We want to find the biaxial strain in the (001) plane at which PbZrO3 (P4mm) has a mean nearest-neighbour distance of 2.115 Å, allowing 0.002 Å either way. Each run is a calculation with PBEsol in VASP. Runs are available at -2, -1, 0, +1 and +2 % and at no other settings.

The first run, at 0 %, gives 2.134 Å.

It helps to recall that stretching a crystal usually moves its atoms apart. With the value too high, this points us toward −2 %, which gives 2.115 Å.

With 2.115 Å at −2 %, the target is met, and the search is done after two runs.